We look for the thickness of a film with (100) faces that gives SnO2 (rutile) an electron affinity of 6.383 eV, within 0.020 eV, using PBEsol calculations in SIESTA 5.4.2. The available runs cover 4.8, 7.2, 9.5 and 11.9 Å and nothing in between.

The search opens at 4.8 Å, where the result is 6.056 eV. With the first run at an extreme setting already falling short, the search can move in one direction only. It continues with 7.2 Å and obtains 6.240 eV. The value moved toward the target without reaching it. Going further on, to 11.9 Å, gives 6.504 eV. The target lies between the results at 7.2 Å and 11.9 Å, so the next run goes to 9.5 Å, between the two. It gives 6.393 eV. With the target reached within the tolerance, no further runs are needed. In total the search took four runs.